Our goal is a strain normal to the plane of -1.89 % for Pd2SiGe (Pmn2_1), within 0.30 %, and the setting we can change is the biaxial strain in the (100) plane. We find it by running PBEsol calculations in GPAW. It helps to know from the start that runs are possible only at -2, -1, +1 and +2 % and at no setting in between.

Our first calculation is at +2 %, and the result is -3.34 %. At this point the result is too low. Here a basic fact helps us: a crystal that is stretched in a plane usually gets thinner across it. Following it, we choose +1 % for the next run and obtain -1.76 %.

This is within the tolerance, so we stop. In total the search needed two runs. Interpolation between the calculated points puts the exact value of -1.89 % at about +1.08 %.